**Which biaxial strain in the (010) plane gives the wanted strain normal to the plane for Al6Ni5Pd (C2/m)**

For Al6Ni5Pd (C2/m), I need the biaxial strain in the (010) plane that brings the strain normal to the plane to 2.211 %, within 0.200 %. The runs use PBEsol in VASP. Runs are possible at -1.5, -0.75, +0.75 and +1.5 % only.

At +1.5 % the result is -1.807 %. I need to correct a value that is too low. Given that a crystal that is stretched in a plane usually gets thinner across it, the setting to try is +0.75 %. It yields -1.028 %.

The last two points, joined by a straight line, put the target near -2.37 %. Closest available: -1.5 %. It gives 2.252 %. This is close enough to 2.211 %. The search ends after three runs.